BN (P-6m2): steering its band gap with the pressure

For BN (P-6m2), the goal is a band gap of 3.90 eV, with a tolerance of 0.01 eV. The setting to vary is the pressure, and each run is an LDA calculation in SIESTA. The available runs cover 0, 1.5, 3 and 6 GPa and nothing in between.

Starting from 1.5 GPa, the calculation gives 4.07 eV. To see which way the value moves after a first result that is too high, we add a run at 3 GPa and obtain 4.01 eV. A straight line through the last two runs reaches the target at about 5.7 GPa. The nearest available setting is 6 GPa, which gives 3.89 eV. This result falls inside the tolerance, and the search stops here.

Listed below, in order of execution, are the runs that the text has just walked through.

| pressure (GPa) | band gap (eV) |
|---|---|
| 1.5 | 4.07 |
| 3 | 4.01 |
| 6 | 3.89 |